### Strain along [100] under uniaxial stress needed for a chosen volume per atom in NbW3Se8 (Pmm2)

The volume per atom of NbW3Se8 (Pmm2) should come to 20.265 Å³, within 0.020 Å³. I search over the strain along [100] under uniaxial stress, with PBE+D3(BJ) in VASP 6.6.1. I have no settings other than 0, +1.2, +2.4 and +3.6 % to work with.

Starting point 0 %. Result: 20.102 Å³.

I need to correct a value that is too low. Given that stretching a crystal usually gives it more volume, the setting to try is +1.2 %. It yields 20.257 Å³.

This result is within the tolerance, so no further runs are needed.